Calculations with PBE in VASP are used to search 10 films with (010) faces that contain sulfur. The target is an electron affinity of 4.6 eV, with a tolerance of 0.1 eV. One candidate is calculated at a time. For each candidate, the band gap has already been calculated. We collect these values here.

```
candidate	crystal structure	film	band gap (eV)
K2TaAgS4(010)	Fddd	6.8 Å	2.376
ZnCd3Se2S2(010)	Cm	6.3 Å	1.666
Li4SiGeS6(010)	Cm	17.7 Å	2.365
ZnCdHg2S4(010)	Cm	8.2 Å	1.234
Zn2CdSe2S(010)	Cm	4.1 Å	2.279
Ga2S3(010)	Cc	13.1 Å	1.731
ZnHg2Se2S(010)	Cm	8.5 Å	0.950
ZnCd2Te2S(010)	Cm	8.8 Å	1.589
Cd4SeS3(010)	Cm	4.2 Å	2.300
Zn2SeS(010)	Pmc2_1	6.8 Å	1.840
```

Earlier results suggest a rule that holds for films with (010) faces that contain sulfur. Where the band gap is larger, the electron affinity is mostly smaller. We follow this rule in choosing candidates.

The starting candidate is Zn2CdSe2S(010). The value obtained is 3.6 eV.

The value is too low. A smaller band gap is called for, so ZnCdHg2S4(010) comes next (1.234 eV). The result is 4.6 eV.

The result matches the target of 4.6 eV. This crystal is the one sought.